The target is a Young's modulus of 96.4 GPa, with a tolerance of 6.0 GPa, and the candidates are 11 crystals that contain arsenic. Their Young's modulus is calculated individually with PET-OMAD-S in UPET. For each candidate, the table below gives the mean nearest-neighbour distance obtained in previous calculations.

```
candidate           mean nearest-neighbour distance (Å)
B12BiSb2As3P6 (Pm)                                2.026
AlIn5As2N4 (Cm)                                   2.147
Sr4Hf4Pb4BiAs (P1)                                2.896
AlIn4As3P2 (C2)                                   2.490
AlGa2As2P (I-4m2)                                 2.412
Ga5InAs3P3 (Cm)                                   2.401
B4Sb2AsP (R3m)                                    2.070
Ga2In3As4P (Imm2)                                 2.527
In3As2P (I-4m2)                                   2.596
Al2Ga2SbAs3 (Fmm2)                                2.481
K2TiAs2 (Ibam)                                    2.810
```

In earlier results for crystals that contain arsenic, the mean nearest-neighbour distance and the Young's modulus mostly move in opposite directions, a larger mean nearest-neighbour distance corresponding to a lower Young's modulus. This trend directs the search.

The first calculation, for K2TiAs2, yields a Young's modulus of 24.9 GPa.

Too low a result calls for a smaller mean nearest-neighbour distance. The candidate AlIn4As3P2, at 2.490 Å, gives 74.1 GPa.

A linear estimate from the last two results puts the target near a mean nearest-neighbour distance of 2.345 Å. The closest remaining candidate is Ga5InAs3P3, with 2.401 Å, which yields 93.5 GPa.

With 93.5 GPa, Ga5InAs3P3 satisfies the target, and the search is complete after three runs.